### Determination of the pressure that yields a target mean nearest-neighbour distance in SiGe (Cm)

Calculations with PBE in CP2K are used to find the pressure at which the mean nearest-neighbour distance of SiGe (Cm) is 2.395 Å, within 0.001 Å. Calculations can be carried out only at 0, 0.5, 1 and 1.5 GPa.

The search begins at 1.5 GPa, where the value is 2.385 Å. The current value is too low. It is known that pressure usually brings the atoms closer together. The search therefore moves to 1 GPa, which yields 2.390 Å. From a linear estimate based on the last two runs, the target lies at about 0.50 GPa. The next run is therefore made at 0.5 GPa, the nearest available setting, and gives 2.395 Å. The result is within the tolerance, so the search is complete after three runs.